## Target Debye temperature among crystals of space group P1

Which of 11 crystals of space group P1 has a Debye temperature of 121.88 K, within 10.00 K? Candidates are calculated one at a time with SevenNet-0+D3(BJ) in SevenNet. The mean atomic mass is available for all candidates beforehand:

```
candidate    mean atomic mass (u)
Li4Si3GeO10                 19.15
TaNb5O15                    42.16
ZnBe2Cd3Se6                 74.54
YScSiGeO7                   31.51
Al3Ga4As7                   63.16
Zn4Si3GeN8                  33.15
Ta5NbO15                    58.94
ZnBe2Cd3O6                  43.05
In4Te3S3                    93.83
Mg3ZnCd2Se6                 69.75
ZnBe2Cd3S6                  51.08
```

Among crystals of space group P1, earlier results show that a higher mean atomic mass mostly goes with a lower Debye temperature. This guides the choice of candidates.

Run 1: YScSiGeO7, giving 496.16 K.

Next, with a higher mean atomic mass: ZnBe2Cd3Se6 (74.54 u), giving 225.06 K.

From a straight line through the last two runs, the target lies near a mean atomic mass of 90.92 u. In4Te3S3 (93.83 u) is nearest among the rest and gives 125.85 K.

This crystal is the one sought, and the search ends.